We want to find the pressure at which MoSeO4 (Cmmm) has a density of 5.92 g/cm³, give or take 0.01 g/cm³. To do so, we run calculations with LDA in CP2K. The calculations can only be carried out at a fixed set of settings, namely 0, 2.5, 5 and 7.5 GPa.

Starting at 0 GPa, the calculation returns 5.85 g/cm³. With the current result too low, physics offers a clear hint: pressure raises the density. Following that hint, the search moves to 5 GPa, which gives 5.99 g/cm³. If the result changed in a straight line, the target would lie at about 2.5 GPa. The run at 2.5 GPa, the nearest available setting, gives 5.92 g/cm³. This result is within the tolerance, which brings the search to an end.